### Searching films with (001) faces that contain oxygen for a target electron affinity

Sought: a crystal among 10 films with (001) faces that contain oxygen with an electron affinity of 5.09 eV, to within 0.10 eV. Calculations use HSE06@PBE in GPAW 26.7.0, one candidate after another. The structures used here had earlier been relaxed with PBE. The following values of band gap for the candidates come from earlier calculations.

| candidate | crystal structure | film | band gap (eV) |
|---|---|---|---|
| CaWO4(001) | I4_1/a | 8.6 Å | 5.812 |
| SiO2(001) | P4_2/mnm | 6.7 Å | 4.251 |
| HfSiO4(001) | P2_1/c | 7.5 Å | 4.931 |
| HfO2(001) | – | 13 Å, O at the surface | 5.382 |
| SrSnO3(001) | Pnma | 8.7 Å | 2.599 |
| LuTaO4(001) | P2/c | 7.9 Å | 4.964 |
| SnO2(001) | rutile | 9.7 Å | 2.017 |
| ZnSnO3(001) | C2/m | 7.7 Å | 3.099 |
| PbCO3(001) | Pnma | 12.8 Å | 5.005 |
| AlGaO3(001) | C2/m | 5.6 Å | 3.336 |

Earlier results for films with (001) faces that contain oxygen link band gap and electron affinity: where the band gap is larger, the electron affinity is mostly smaller. This rule guides the search.

1. The first candidate is SiO2(001), and its electron affinity comes out as 4.11 eV.
2. The value falls short, so the next candidate has a smaller band gap: AlGaO3(001) (3.336 eV), giving 5.07 eV.

This crystal is the one that was looked for, so the search ends here.